**Finding the share of In replaced by Ga that gives In2SbP (R3m) a target volume per atom**

Goal: the share of In replaced by Ga at which In2SbP (R3m) has a volume per atom of 24.1 Å³, within 0.3 Å³. Calculations with PBEsol in VASP. Choice of setting is restricted to 0, 37.5, 50, 75 and 100 %.

First run at 75 %: 25.6 Å³. Above target, direction unknown. Second run at 37.5 %: 27.6 Å³. Wrong direction. Next 100 %, on the other side: 24.2 Å³. The target of 24.1 Å³ is met within tolerance, so the search stops here.